**Which share of Hf replaced by Zr gives Hf3Si3N8 (R3) the electronic permittivity I want**

I wanted the share of Hf replaced by Zr at which Hf3Si3N8 (R3) has an electronic permittivity of 6.71, to within 0.02. To find it, I ran PBEsol in the unnamed code. I have 0, 33.3, 66.7 and 100 % to choose from when setting up runs, and nothing in between.

Starting at 66.7 %, I get 7.04.

Since the result is too high and I could not yet tell which way to move, I tried 0 %: 6.71.

This lies within the tolerance, which ends the search after two runs.